The task is to bring the band gap of MgZnTe2 (P3m1) to 1.16 eV, within 0.01 eV, by changing the biaxial strain in the (0001) plane. Each run is a PBE calculation in VASP 6.6.1. We can only run the calculation at -1, 0, +1 and +2 %. No other settings are available.

At −1 %, the first run gives 1.27 eV.

The first run already sat at an end of the range and came out too high. So the search can only move in one direction. We try +1 % next. It gives 1.16 eV.

It is within the tolerance. So two runs were enough to reach the target.